## Finding a crystal of a chosen formation energy among crystals that contain hafnium

The 15 candidates are crystals that contain hafnium, and the aim is a formation energy of -1.9858 eV/atom within 0.1000 eV/atom. Calculations use r2SCAN in VASP 6.6.1, one candidate per run.

Values of mean nearest-neighbour distance from earlier calculations are given for each candidate in the table below.

\begin{tabular}{lr}
\hline
candidate & mean nearest-neighbour distance (Å) \\
\hline
HfNb2N3 (P4/mmm) & 2.1968 \\
HfTi4N5 (R-3m) & 2.1427 \\
Hf5Ge2SnC2 (R3m) & 2.3729 \\
Hf4TiB5 (Immm) & 2.3618 \\
Sr2ZrHfP4 (Imma) & 2.7378 \\
HfTaC2 (Pm) & 2.2556 \\
Hf5Ge3PbC3 (P3m1) & 2.3472 \\
HfSnS4 (I-4) & 2.3955 \\
HfSi2CO8 (P3) & 1.5398 \\
HfCdO3 (R-3) & 2.0782 \\
HfTiTa4Nb2C8 (P-1) & 2.2202 \\
ZrHfSiGe (P2\_1/m) & 2.6090 \\
HfAl2SnO6 (P4/mmm) & 1.9743 \\
Hf2WMoO10 (Cm) & 1.8834 \\
HfW (CsCl type) & 2.8748 \\
\hline
\end{tabular}

Among crystals that contain hafnium, a larger mean nearest-neighbour distance has mostly gone with a higher formation energy in earlier results. The choice is guided by this.

For Sr2ZrHfP4, taken first, the formation energy is -1.2479 eV/atom. Too high. Next comes HfSnS4, whose mean nearest-neighbour distance is smaller (2.3955 Å). Result: -0.9253 eV/atom. The rule of thumb fails for HfSnS4: its result lies further from the target. The mean nearest-neighbour distance therefore does not decide alone. More candidates follow. To bring the result down, HfCdO3 is calculated next, with a smaller mean nearest-neighbour distance of 2.0782 Å. It gives -2.8397 eV/atom. A linear estimate from the last two results places the target near a mean nearest-neighbour distance of 2.2197 Å. The closest remaining candidate, HfTiTa4Nb2C8 at 2.2202 Å, gives -0.8436 eV/atom. A straight line through the last two points meets the target at a mean nearest-neighbour distance of about 2.1389 Å. HfTi4N5 is taken as nearest, at 2.1427 Å, and gives -1.9618 eV/atom. With this, a crystal matching the target of -1.9858 eV/atom is identified. The search ends here.